Finding the biaxial strain in the plane normal to [001] for a target pressure in Y (hcp)

At which biaxial strain in the plane normal to [001] does the pressure of Y (hcp) reach 1.5 GPa, within 0.1 GPa? We answer this with PBE calculations in the unnamed code. The calculations can be run at -3.02, -2.54, -0.72 and +1.21 % and at no other settings.

A first run at +1.21 % yields -0.7 GPa. The value so far is too low. Since stretching a crystal lowers the pressure in it, the next setting is -2.54 %, which gives 1.5 GPa. This is within the tolerance, so the search ends.